At which biaxial strain in the (001) plane does the band gap of GaAlN2 (Cm) reach 3.031 eV? We allow a tolerance of 0.007 eV and find the answer with WC calculations in GPAW 26.7.0. Before these calculations, the crystal structures had been relaxed with r2SCAN. It helps to know from the start that runs are possible only at -2.4, -1.6, -0.8 and 0 % and at no setting in between.

To start, we run the calculation at −2.4 %. It gives 3.112 eV. A value that is too high at an extreme setting narrows the search a good deal: only the settings on one side are left. Following this, we move on to −0.8 %. The calculation gives 3.034 eV. That result lies within the tolerance, and we can stop here. The search took two runs.